## Searching crystals that contain germanium for a chosen minimum direct gap

Our task is to find a crystal. It should have a minimum direct gap of 1.048 eV, within 0.040 eV. The candidates are 9 crystals that contain germanium, and we calculate them one by one with HSE03 in VASP. The structures used here were not relaxed with the same method. They were relaxed beforehand with rev-vdW-DF2. Each candidate has a known mean atomic mass. The following table lists them.

```
candidate   structure  mean atomic mass (u)
GeSnO2         P4/nmm                 55.83
Sc2Ge2Se5       P-3m1                 70.00
GeSnSb2Te5        R3m                119.21
GeSn3Se5S3       P3m1                 76.65
Sc2Ge2Te5       P-3m1                 97.02
GaGe2BiS5        P3m1                 64.92
GeSn5O6          P4mm                 63.51
Ge3TeSeS         P3m1                 76.09
Ge3SnS4            Pm                 58.10
```

For crystals that contain germanium, a higher mean atomic mass mostly goes with a smaller minimum direct gap. Earlier results show this. It helps us pick the next candidate.

Our first choice is Ge3SnS4. For it we obtain 1.646 eV. The result is above what we want. We turn to Ge3TeSeS, which has a higher mean atomic mass of 76.09 u. Its calculation gives 0.709 eV. By a straight line through the last two points, the target lies near 69.58 u in mean atomic mass. Sc2Ge2Se5 (70.00 u) is nearest and gives 1.070 eV. This crystal fits. The search is over.